# Searching crystals with the antifluorite structure that contain carbon for a chosen density

The task is to pick from 11 crystals with the antifluorite structure that contain carbon the one whose density is 6.40 g/cm³, to within 0.40 g/cm³. Each candidate in turn is calculated with PBE, using VASP 6.6.1.

The mean atomic mass is already known for each candidate.

| candidate | mean atomic mass (u) |
|---|---|
| Sr2C | 62.42 |
| Pd2C | 74.95 |
| Cd2C | 78.94 |
| Si2C | 22.73 |
| Mg2C | 20.21 |
| Pt2C | 134.06 |
| Hf2C | 123.00 |
| Ba2C | 95.56 |
| Ru2C | 71.38 |
| Mn2C | 40.63 |
| Pb2C | 142.14 |

Among crystals with the antifluorite structure that contain carbon, those with a higher mean atomic mass mostly have a higher density, according to earlier results. The search follows this. We start with Pd2C, which gives 9.75 g/cm³. We need to come down, so we choose Si2C, whose mean atomic mass is lower, at 22.73 u. This gives 2.94 g/cm³. The last two results, joined by a straight line, point to a mean atomic mass of about 49.26 u. Nearest among the remaining crystals is Mn2C, with 40.63 u. Its result is 6.86 g/cm³. The search stopped after three runs without a match. The guiding rule and the results place the wanted mean atomic mass between 22.73 u and 40.63 u. No untried crystal lies in this interval. The closest value, 6.86 g/cm³, belonged to Mn2C.